The question is which pressure brings the density of states near the Fermi level of Pt (fcc) to 1.65 states/eV per atom, within 0.01 states/eV per atom. Calculations with r2SCAN in the unnamed plane-wave code answer it. The available settings are 0, 5, 10 and 20 GPa. No others can be run.

The first run, at 5 GPa, gives 1.69 states/eV per atom.

Too high. A probe at 20 GPa is needed to find the direction. It yields 1.58 states/eV per atom.

A straight line through the last two runs reaches the target near 10.5 GPa. The nearest available setting is 10 GPa. It gives 1.65 states/eV per atom.

This meets the target of 1.65 states/eV per atom within the tolerance. The search stops after three runs.